This entry searches 9 crystals that contain strontium for a longitudinal speed of sound of 4.424 km/s within 0.100 km/s. Each candidate is calculated in turn with PET-OMat-S in UPET. For each candidate, the mean nearest-neighbour distance is known from earlier calculations:

```
candidate            mean nearest-neighbour distance (Å)
SrSnS2 (P2_1/c)                                     2.75
SrMoGeO6 (P312)                                     2.00
SrLaBi (I4/mmm)                                     3.48
BaSrZr2O6 (P4/mmm)                                  2.27
SrCaRu2O6 (Fm-3m)                                   2.13
SrFe2PbO6 (P4/mmm)                                  2.12
Sr2HfCrO6 (P4/mmm)                                  2.12
Sr3Mg3N4 (P2/m)                                     2.20
SrLiAl2InP4 (P-42m)                                 2.48
```

In earlier results for crystals that contain strontium, those whose mean nearest-neighbour distance is larger mostly have a lower longitudinal speed of sound. The selection follows this rule, restricted to crystals that contain strontium.

A first calculation for SrFe2PbO6 yields 5.760 km/s. Above target, so a larger mean nearest-neighbour distance is needed. SrLiAl2InP4, at 2.48 Å, gives 4.890 km/s. A straight line through the last two results puts the target at a mean nearest-neighbour distance of about 2.67 Å. SrSnS2 comes nearest among those left (2.75 Å) and gives 3.700 km/s. The search did not find the wanted crystal. Its mean nearest-neighbour distance should fall between 2.48 Å and 2.75 Å, going by the rule followed and the results from three runs. No candidate left untried lies in that interval. The closest result was for SrLiAl2InP4, with 4.890 km/s.